Question: which of the 17 crystals that contain arsenic has a band gap of 4.683 eV, within 0.100 eV? The band gap is calculated with HSE06 in VASP, one candidate at a time. All structures were first relaxed with r2SCAN.

Known in advance, the mean atomic mass of every candidate:

```
candidate            mean atomic mass (u)
Na5Cd2As3 (I4/mmm)                     56
In2BiAs (P-4m2)                       128
Mg4AsBr4Cl (P-6)                       53
HfMoAs2O2 (C2/m)                       76
KAs4ClO6 (P6/mmm)                      39
GaAl3As4 (Pm)                          56
ZnBeSi2As4 (I-42m)                     54
Ga3AlAs4 (P-43m)                       67
Sr3BiAs (Pm-3m)                       109
CuAsTe2 (R-3m)                         98
Ca8BiAs3O2 (Amm2)                      56
GaIn3As4 (P3m1)                        89
Al7Ga2InSb6As4 (Pm)                    74
MgGeSbAs (Ama2)                        73
Al4SbAs3 (Amm2)                        57
Cu2Ag4AsPSe8 (C2)                      81
Ag6AsPS6 (R3)                          68
```

Among crystals that contain arsenic, a higher mean atomic mass has mostly gone with a smaller band gap in earlier results. The choice of candidate follows this trend.

First candidate: Ag6AsPS6, with a band gap of 2.001 eV. Too low, so a crystal with a lower mean atomic mass is next: KAs4ClO6, with mean atomic mass 39 u. It gives 4.692 eV. The target is 4.683 eV, and this crystal meets it. Total: two runs.